# How to tune the density of LaP (rock salt) through the biaxial strain in the (001) plane

At which biaxial strain in the (001) plane does the density of LaP (rock salt) reach 5.03 g/cm³? We allow a tolerance of 0.03 g/cm³ and find the answer with PBEsol calculations in GPAW 26.7.0. Only the following settings are open to us for calculations: -3, -1.5, 0, +1.5 and +3 %. Any answer must come from one of these.

As a starting point we choose -1.5 %, and the calculation gives 5.41 g/cm³.
The value so far is too high. We know that stretching a crystal usually lowers its density, so the next setting should lie on the side this points to. We try +1.5 %, which gives 5.14 g/cm³.
A linear estimate from the last two runs puts the target at about +2.7 %. The nearest setting we can use is +3 %, which gives 5.02 g/cm³.
Because this is within the tolerance, the search is finished after three runs.